Finding the pressure that gives H15C7N2ClO4 (P1) a chosen minimum direct gap

The question is at which pressure the minimum direct gap of H15C7N2ClO4 (P1) reaches 4.60 eV, within 0.01 eV. Calculations with rVV10 in the unnamed plane-wave code answer it. Runs are available only at 0, 1, 2, 3 and 4 GPa.

At 1 GPa, the first run gives 4.50 eV. This is below the target. A second run, at 0 GPa, is needed to find the direction. It gives 4.46 eV. Moving this way made the value worse. So 2 GPa, on the other side, is tried next. It gives 4.53 eV. A straight line through the last two runs reaches the target at about 4.0 GPa. The nearest setting available is 4 GPa. It gives 4.60 eV. This lies close enough to the target of 4.60 eV. The search stops after four runs.